# A target mean nearest-neighbour distance among crystals that contain calcium

The aim is a mean nearest-neighbour distance of 2.181 Å, within 0.030 Å, among 15 crystals that contain calcium. Each candidate gets its own r2SCAN calculation in the unnamed code.

Known mean atomic mass for all candidates:

| candidate | mean atomic mass (u) |
|---|---|
| SrCaHf2O6 (Amm2) | 58.1 |
| CaPdS2O (Cmcm) | 45.3 |
| Ba4CaO5 (I4/m) | 66.9 |
| Ca2Ni2O5 (P4/mmm) | 30.8 |
| CaSO4 (Cmcm) | 22.7 |
| Ca2MgSe3 (Cc) | 56.9 |
| CaHgF3 (R3c) | 59.5 |
| Ca6PbBiN2 (Fm-3m) | 68.5 |
| CaCu2P2 (I4/mmm) | 45.8 |
| Ca2TiSiO6 (Fm-3m) | 25.2 |
| CaSe2 (I4/mmm) | 66.0 |
| Ca2TiPtO6 (I4/m) | 41.9 |
| BaCaHf2O6 (I4mm) | 63.0 |
| Ca2ZrNbO6 (I4/m) | 36.0 |
| Ca3SnSe4 (Pmmm) | 69.4 |

Earlier results for crystals that contain calcium show that those with a higher mean atomic mass mostly have a larger mean nearest-neighbour distance. This guides the choice among the candidates. First candidate: SrCaHf2O6, with a mean nearest-neighbour distance of 2.117 Å. Too low. Next is BaCaHf2O6, which has a higher mean atomic mass (63.0 u), giving 2.163 Å. This is the crystal we were looking for, so the search stops here.